Finding a crystal with a target density of states near the Fermi level among crystals that contain boron

I ask which of 10 crystals that contain boron has a density of states near the Fermi level of 0.919 states/eV per atom, within 0.030 states/eV per atom, and calculate the density of states near the Fermi level one candidate at a time with PBEsol in SIESTA. The structures used here had been relaxed beforehand with PBE, a different method. The mean atomic mass is already known for every candidate and is listed below.

\begin{tabular}{lrr}
\hline
candidate & structure & mean atomic mass (u) \\
\hline
AlB4Sb5 & R3m & 67.9 \\
FeCoB2 & Pmc2\_1 & 34.1 \\
Hf4Cr2BN & P-3m1 & 105.3 \\
Hf4W2BN & P-3m1 & 138.3 \\
Hf4Mo2BN & P-3m1 & 116.3 \\
VMoB2 & I4\_1md & 42.1 \\
ZnRuB4 & Pmm2 & 34.9 \\
CrFeB8 & C2/m & 19.4 \\
B2SbN & R3m & 39.3 \\
TaNb3B3C & R3m & 63.0 \\
\hline
\end{tabular}

Among crystals that contain boron, a higher mean atomic mass has mostly gone with a higher density of states near the Fermi level in earlier results, and I rely on this to choose among the candidates.

The first candidate is Hf4Cr2BN, for which I obtain 0.859 states/eV per atom. Since the value is too low, the next candidate should have a higher mean atomic mass. I take Hf4Mo2BN (116.3 u), which yields 0.927 states/eV per atom. I therefore take this crystal as the one I was looking for, since its result meets the target within the tolerance. In total I made two runs.